**Searching crystals with the half-Heusler structure for a target maximum zone-centre phonon frequency without LO shift**

Using PET-OMat-S in UPET, we calculate the maximum zone-centre phonon frequency without LO shift of 11 crystals with the half-Heusler structure one by one until we find a value within 6.0 cm⁻¹ of 214.7 cm⁻¹.

The table below gives the known mean atomic mass of each candidate.

| candidate | mean atomic mass (u) |
|---|---|
| YPtSb | 135 |
| CoPtGe | 109 |
| MnPtSb | 124 |
| VMoSi | 58 |
| TaNiSi | 89 |
| MnNiSb | 78 |
| ZnHF | 28 |
| ZrCoBi | 120 |
| CoNiSi | 49 |
| HfTiSi | 85 |
| MnPdSb | 94 |

Earlier results for crystals with the half-Heusler structure show that those with a higher mean atomic mass mostly have a lower maximum zone-centre phonon frequency without LO shift. We use this to guide the choice of the next candidate. The first candidate is TaNiSi, and its maximum zone-centre phonon frequency without LO shift comes out at 302.6 cm⁻¹. Too high. We move to a crystal with a higher mean atomic mass, namely CoPtGe (109 u), which gives 245.2 cm⁻¹. The last two results, joined by a straight line, indicate a mean atomic mass of about 120 u. The next candidate is therefore ZrCoBi, whose mean atomic mass of 120 u is closest, and the calculation gives 211.1 cm⁻¹. This crystal falls within the tolerance of the target, so the search ends with it.